Search over biaxial strain in the (10-10) plane for the volume per atom of HgS (P6_3mc)

Calculations with SevenNet-l3i5+D3(BJ) in SevenNet 0.13.0 were used to find the biaxial strain in the (10-10) plane at which the volume per atom of HgS (P6_3mc) came to 25.97 Å³, to within 0.01 Å³. Runs were available for -1.5, -1, -0.5 and 0 %, and only for these.

At 0 %, the starting point, the result was 26.06 Å³. The result up to this point was too high, and stretching a crystal usually gives it more volume. The search accordingly moved to −0.5 %, where the value was 25.97 Å³. This lay close enough to 25.97 Å³, and the search was ended after two runs.